Task: set the pressure so that the volume per atom of MnFe2Co4Ni5 (Pmmm) is 10.349 Å³, within 0.030 Å³. Method: PBEsol. Program: the unnamed code. The choice of setting is limited to 0, 4, 8 and 12 GPa.

Run 1 is at 0 GPa. It gives 10.562 Å³. The value so far is too high. Since pressure lowers the volume per atom, the next setting is 8 GPa. It gives 10.188 Å³.

A linear estimate from the last two runs gives about 4.6 GPa. The run is made at 4 GPa, the nearest setting. Result: 10.360 Å³. The target 10.349 Å³ is met within the tolerance. The search ends here.